### Searching crystals that contain lanthanum for a wanted density of states near the Fermi level

Among 10 crystals that contain lanthanum, I'm looking for one whose density of states near the Fermi level comes to 0.495 states/eV per atom, within 0.020 states/eV per atom. Method: LAK in VASP 6.6.1, one candidate per run. The crystal structures were relaxed with PBEsol beforehand. Known mean atomic mass for all candidates:

| candidate | structure | mean atomic mass (u) |
|---|---|---|
| LaGe2Sn2 | P-3m1 | 104.3 |
| LaHg2 | P6/mmm | 180.0 |
| LaAgO3 | cubic perovskite | 59.0 |
| CsLaTi2Se6 | P-6m2 | 84.1 |
| CsLaZr2Se6 | P-6m2 | 92.8 |
| LaInRh2Sn | I4mm | 115.7 |
| La2FeSnS6 | Fm-3m | 64.5 |
| La2Ni2I | P-6m2 | 104.4 |
| La2PtSnO6 | R-3 | 68.8 |
| LaIrSi3 | I4mm | 83.1 |

Among crystals that contain lanthanum, a higher mean atomic mass has mostly gone with a higher density of states near the Fermi level in earlier results, so the search uses that as a guide. The first run is for LaAgO3: 0.163 states/eV per atom. The result is below the target, so the next candidate should have a higher mean atomic mass. La2Ni2I has 104.4 u and comes out at 0.895 states/eV per atom. A straight line through the last two results puts the target at a mean atomic mass of about 79.6 u. Among the remaining candidates, LaIrSi3 comes nearest, at 83.1 u. It gives 0.293 states/eV per atom. The last two results, joined by a straight line, point to a mean atomic mass of about 90.2 u. Among the candidates left, CsLaZr2Se6 is nearest, with 92.8 u, and gives 0.155 states/eV per atom. With CsLaZr2Se6, the result moved off target despite its mean atomic mass. The search goes on. Since the value falls short, we chose LaGe2Sn2, with a higher mean atomic mass of 104.3 u, and obtained 0.513 states/eV per atom. This crystal fits the target of 0.495 states/eV per atom. The search ends here.